## Locating the biaxial strain in its plane that yields a desired band gap for InTe (single layer)

This section locates the biaxial strain in its plane at which the calculated band gap of InTe (single layer) equals 1.64 eV, within 0.03 eV. All runs use HSE03 in VASP. The structures used here were obtained from an earlier relaxation with PBE. Calculations are available only at -1, 0, +1 and +2 %.

We start at -1 % and obtain 2.03 eV. The first run used a setting at one end of the available range and gave a value above the target, so only settings on one side remain. The next run, at +1 %, gives 1.64 eV. The result is close enough to the target of 1.64 eV, so no further runs are needed.